Reaching a target lattice parameter b for W3MoS8 (Imm2) by adjusting the pressure

Our task concerns W3MoS8 (Imm2). We look for the pressure at which its lattice parameter b is 22.73 Å, within 0.06 Å. The calculations use LDA and run in SIESTA 5.4.2. Keep in mind that only a few settings are available. They are 0, 2, 4 and 8 GPa.

Let us start with 0 GPa. The result is 24.02 Å. The current value is too high. Here the physics helps, since pressure usually shortens the lattice parameters. The next setting is therefore 2 GPa. It gives 23.51 Å. From the last two runs, a linear estimate gives about 5.1 GPa. The nearest available setting is 4 GPa. It yields 23.18 Å. The last two runs define a straight line. That line hits the target near 6.7 GPa. We run at 8 GPa, the nearest setting, and obtain 22.73 Å. This is within the tolerance. So the search stops here.